The question was at which pressure the mean nearest-neighbour distance of Bi (R-3m) reaches 3.0485 Å, to within 0.0010 Å. I've tried to answer it with r2SCAN calculations in VASP 6.6.1. The set-up only allows runs at 0, 1, 2 and 4 GPa, so I can't check any intermediate values.

Starting at 2 GPa, I obtained 3.0621 Å. So far the value had come out too high. As pressure usually brings the atoms closer together, the sensible next step was 4 GPa, and that run gave 3.0480 Å. That falls within the tolerance, so no further runs were needed.